## AlIn3SbP3 (Cm): adjusting share of In replaced by Ga to reach a set volume per atom

Task: find the share of In replaced by Ga at which the volume per atom of AlIn3SbP3 (Cm) reaches 22.9 Å³, within 0.2 Å³. Calculations with PBEsol in VASP 6.6.1 answer this. The available settings are 0, 16.7, 66.7, 83.3 and 100 %, and nothing in between can be run.

Starting at 16.7 % yields 25.4 Å³.

Too high so far. With a single point the direction is unknown, so 83.3 % is tried next, giving 22.8 Å³. That is within the tolerance of the target, so the search ends.